Runs in VASP with PBEsol are used to find the thickness of a film with (11-20) faces at which the minimum direct gap of MgCdSe2 (R3m) comes to 2.47 eV, to within 0.03 eV. Before these calculations, each structure was relaxed using r2SCAN. Runs are possible only at 4.3, 6.5, 8.6 and 10.8 Å.

First run at 8.6 Å: the result is 1.95 eV.

The value is below the target. With only one run the direction is unclear, so 4.3 Å is tried next, giving 2.46 eV. This lies close enough to the target of 2.47 eV, and the search stops after two runs.